Search over share of N replaced by As for a chosen density of AlGaIn2N4 (Pm)

For AlGaIn2N4 (Pm), the share of N replaced by As that gives a density of 4.881 g/cm³, within 0.050 g/cm³, is sought with PBE calculations in VASP 6.6.1. Runs can be made at 0, 25, 50, 75 and 100 % and at no other settings.

Run one: 0 %, with 5.846 g/cm³.

The first run used the extreme setting and gave a value that is too high, so only settings on one side remain. The next is 50 %, which gives 5.439 g/cm³.

Right direction, too short a step. The next run, at 100 %, gives 4.893 g/cm³.

This is within tolerance of the target, 4.881 g/cm³, and the search ends after three runs.